Using r2SCAN in VASP, I looked for the biaxial strain in the (001) plane at which the volume per atom of SnSb (rock salt) equals 30.00 Å³ to within 0.08 Å³. Only the following settings could be computed: 0, +1, +2 and +3 %.

My first run, at +1 %, gives 29.47 Å³. So far the value was too low. It is well established that stretching a crystal usually gives it more volume, so the next setting to try was +3 %, and it gave 30.48 Å³. The linear estimate from the last two runs is about +2.0 %. The nearest setting I can use is +2 %, which gives 29.99 Å³. With 29.99 Å³ at +2 %, I have reached 30.00 Å³ within the tolerance, after three runs.